Target: a volume per atom of 12.687 Å³ for MnGaFeAs (P2_1), within 0.020 Å³, reached by adjusting the biaxial strain in the (010) plane. Method: PBEsol, in the unnamed code. The possible settings for a run are limited to 0, +0.75, +1.5 and +2.25 %, so the answer has to be found among these values.

Starting at 0 %, the result is 12.565 Å³. The present result is too low, and stretching a crystal usually gives it more volume. This points to +0.75 % as the next setting. There the value comes out at 12.678 Å³. At +0.75 %, with 12.678 Å³, the target is met, after two runs in total.